### Biaxial strain in the (001) plane required for a target maximum zone-centre phonon frequency without LO shift of Al2NiRh (P4/mmm)

At which biaxial strain in the (001) plane does the maximum zone-centre phonon frequency without LO shift of Al2NiRh (P4/mmm) reach 387.48 cm⁻¹, within 1.00 cm⁻¹? Calculations with PBEsol in VASP answer this. The choice of setting is restricted to -3.6, -2.4, -1.2 and 0 %.

At 0 %, the first result is 402.47 cm⁻¹.
The first run used an extreme setting and gave a value that is too high, which leaves settings on one side only. The next is -1.2 %, giving 395.62 cm⁻¹.
By a straight line through the last two results, the target lies at about -2.6 %. Run at the nearest setting, -2.4 %: 386.88 cm⁻¹.
The target 387.48 cm⁻¹ is met within the tolerance, which ends the search after three runs.